Finding the biaxial strain in the (0001) plane that gives Ga3In3WO12 (R3) the wanted strain normal to the plane

The aim here is to find the biaxial strain in the (0001) plane at which Ga3In3WO12 (R3) has a strain normal to the plane of 0.93 %, within 0.20 %. The calculations use PBE in VASP 6.6.1. Keep in mind that results exist only at -2, -1, +1 and +2 %.

Starting at +2 %, we get -1.73 %.

So far the result is too low. We know that a crystal that is stretched in a plane usually gets thinner across it, so the search moves to -1 %. That run gives 0.98 %.

That result is within the tolerance, which ends the search.

An interpolation between the runs puts the exact value of 0.93 % at about -0.94 %.